Among 11 crystals that contain gallium, one with a Debye temperature of 320.4 K to within 10.0 K is sought. Candidates are calculated one after another, using SevenNet-l3i5 in SevenNet 0.13.0. Known values of the mean atomic mass are available for all candidates and are given in the following table.

\begin{tabular}{lr}
\hline
candidate & mean atomic mass (u) \\
\hline
LaGaAu2O4 (C2/m) & 83 \\
Al5GaSb5As (Pm) & 74 \\
Ga2AsP (I-42d) & 61 \\
GaB2As3 (P3m1) & 53 \\
LuGa2InO6 (Cm) & 53 \\
Mg3GaInO6 (R3m) & 32 \\
Ga2CO (P-6m2) & 42 \\
AlGaIn2Sb4 (R3m) & 102 \\
LuAlGa2O6 (R3) & 44 \\
Ga2FeCo (P2\_1) & 64 \\
GaCuSO (P3m1) & 45 \\
\hline
\end{tabular}

The selection relies on a trend seen in earlier results for crystals that contain gallium: a higher mean atomic mass mostly accompanies a lower Debye temperature.

Starting with AlGaIn2Sb4, the calculated Debye temperature is 175.9 K.

With the value too low, the next choice is Al5GaSb5As, whose mean atomic mass of 74 u is lower. The calculation gives 223.6 K.

Since the value falls short of the target, the search moves to a lower mean atomic mass and takes Ga2AsP (61 u). Its result is 324.2 K.

This lies within the tolerance, which identifies this crystal as the one sought.